# Adjusting the strain along [010] under uniaxial stress to set the minimum direct gap of ZrHfGe2O8 (C2/m)

At which strain along [010] under uniaxial stress does the minimum direct gap of ZrHfGe2O8 (C2/m) reach 2.89 eV, within 0.01 eV? We answer this with G0W0@PBE calculations in VASP. We used crystal structures relaxed earlier with PBE. Runs are only possible at the following settings: 0, +0.5, +1 and +1.5 %.

At 0 %, the starting point, the result is 2.95 eV. Next came +1 %, which gave 2.89 eV. It was chosen because the first run, made at the outermost setting, had produced a value that was too high, leaving only the settings on one side. This meets the tolerance, and the search ends here, having taken two runs in total.